At which pressure does the linear thermal expansion coefficient at 300 K of InN (wurtzite) come to 4.03 ×10⁻⁶/K, within 0.10 ×10⁻⁶/K? This is determined here by calculations with PET-OMAD-S, carried out in UPET 0.3.1. Only the settings 0, 1.5, 3 and 6 GPa were available for the runs.

A first calculation at 6 GPa returns 2.81 ×10⁻⁶/K. The opening run sat at one end of the available settings, and the value it produced was too low. The remaining candidates all lie on one side, so 1.5 GPa comes next. Its result is 4.96 ×10⁻⁶/K. According to a straight line through the previous two runs, the target lies at about 3.4 GPa. At 3 GPa, the setting closest to this, the calculation gives 4.02 ×10⁻⁶/K. That value is close enough to the target of 4.03 ×10⁻⁶/K, and no further runs are needed.